**Pressure as a control parameter for the volume per atom of ZnPbSe2 (R3m)**

For ZnPbSe2 (R3m), the pressure is sought at which the volume per atom comes to 28.60 Å³, with a tolerance of 0.20 Å³. Each run is a PBEsol calculation in VASP. Calculations are available only at 0, 1.5, 3 and 4.5 GPa.

At 3 GPa, the starting point, the value is 27.23 Å³. So far the value is too low. It is known that pressure lowers the volume per atom. The next run accordingly used 1.5 GPa and obtained 28.11 Å³. From a linear estimate through the last two points, the target lies at about 0.7 GPa. The next run therefore uses 0 GPa and gives 29.18 Å³. No available setting meets the tolerance. The results for 0 GPa and 1.5 GPa, which are neighbours, bracket the target of 28.60 Å³ without reaching it. Of the two, 1.5 GPa comes closest at 28.11 Å³. Linear interpolation places the target at about 0.8 GPa.